Crystals that contain phosphorus: search by minimum optical phonon frequency

This section searches 8 crystals that contain phosphorus for a minimum optical phonon frequency of 114.31 cm⁻¹ within 3.00 cm⁻¹, calculating one candidate after another with PET-OMAD-S in UPET.

For each candidate, the bulk modulus is available from earlier calculations. The values are these:

```
candidate  structure  bulk modulus (GPa)
AlGa3P3N         R3m                  96
InB3P4         I-42m                 129
Ga5Bi3P2        Imm2                  50
AlGaIn4P6       P3m1                  70
Ga2BP3         I-4m2                 102
In4B2AsP5         Pm                  81
Ga7As5P2         R3m                  67
Al6SbAs4P         R3                  66
```

The choice is guided by earlier results for crystals that contain phosphorus, in which a higher bulk modulus was mostly accompanied by a higher minimum optical phonon frequency. The first candidate is Ga7As5P2, with a minimum optical phonon frequency of 32.84 cm⁻¹. The result falls short of the target. The next candidate has a higher bulk modulus: InB3P4 (129 GPa), giving 157.26 cm⁻¹. A straight line through the last two results puts the target at a bulk modulus of about 108 GPa. Of the crystals left, Ga2BP3 comes nearest, with 102 GPa, and gives 95.48 cm⁻¹. The closest result, 95.48 cm⁻¹, belongs to Ga2BP3. According to the results and the rule that guided the search, the wanted crystal should have a bulk modulus of at least 102 GPa and at most 129 GPa. Since no untried candidate lies in this range, the search ends here, after three runs.